### Finding a chosen lattice thermal conductivity at 300 K among crystals that contain phosphorus

The target is a lattice thermal conductivity at 300 K of 48.4 W/(m K), within 6.0 W/(m K). There are 10 crystals that contain phosphorus to choose from. Candidates are calculated one by one, using PBEsol in VASP. The Debye temperature of every candidate is known from earlier calculations. Here they are.

| candidate | elastic Debye temperature (K) |
|---|---|
| Al2GaP3 (I-4m2) | 489.4 |
| AlBPN (P3m1) | 904.0 |
| Al4Sb3P (R3m) | 312.4 |
| AlGa2Sb2P (P3m1) | 304.4 |
| Al3P2N (Cmc2_1) | 603.8 |
| Al2InSbP2 (I-4m2) | 338.2 |
| NaMgP (P4/nmm) | 404.9 |
| B4SbP3 (P-43m) | 787.7 |
| B3SbAsP (P3m1) | 643.1 |
| AlGa2AsP2 (Cm) | 413.0 |

Earlier results for crystals that contain phosphorus show a trend. Those with a higher Debye temperature mostly have a higher lattice thermal conductivity at 300 K. This guides the choice.

First comes AlGa2AsP2. Its result is 29.6 W/(m K).

Too low. The next candidate needs a higher Debye temperature. That is Al2GaP3, at 489.4 K. Its result is 39.3 W/(m K).

Use a straight line through the two latest results. It suggests a Debye temperature of about 561.1 K. The nearest candidate left is Al3P2N, at 603.8 K. It gives 45.7 W/(m K).

That is close enough to 48.4 W/(m K). So this crystal is the answer. It took three runs.